An effective hole mass of 0.98 mₑ, within 0.09 mₑ, is sought among 14 crystals of three elements. For this purpose, the candidates are calculated individually with VASP at the PBE+D3(BJ) level. Prior to these calculations, all structures had been relaxed with PBEsol. The band gap of each candidate, known from earlier calculations, is listed in the following table.

```
candidate  structure  band gap (eV)
Al2AsP            Cc           1.45
Zn4Te3S           Cc           0.96
Ge2SiN4          R3m           2.03
SrCa2F6        P-3m1           7.16
GeSeS             P1           1.78
Cu5BrCl4      I4/mmm           0.40
Cu2ICl          P3m1           0.57
SiGe3O8         P2/m           2.15
Ag5BrCl4      I4/mmm           0.58
Si3GeO8           C2           4.62
AlBP2         Pmc2_1           0.37
CaLi4N2     I4_1/amd           1.41
Al4N3F3           C2           3.03
Si3GeO8           P3           4.71
```

Earlier results for crystals of three elements show that those with a larger band gap mostly have a larger effective hole mass. This was used to guide the choice of candidates.

The search is started with Ag5BrCl4, which gives 0.50 mₑ. Since the value is too low, the search moves to a larger band gap. For GeSeS, with 1.78 eV, 0.52 mₑ is obtained. This result is too low, so a crystal with a larger band gap is taken next: Al4N3F3, with a band gap of 3.03 eV. It gives 1.88 mₑ. The straight line through the latest two results reaches the target near a band gap of 2.20 eV. SiGe3O8 (P2/m), whose band gap of 2.15 eV is the closest of the remaining candidates, is calculated next and gives 1.29 mₑ. Since the value is too high, the search moves to a smaller band gap. For Ge2SiN4, with 2.03 eV, 0.70 mₑ is obtained. The search was concluded without a match. The band gap required to reach 0.98 mₑ was estimated from the preceding results and the guiding rule to lie between 2.03 eV and 2.15 eV, but none of the untried candidates has a value in that range. The nearest value, 0.70 mₑ, was found for Ge2SiN4.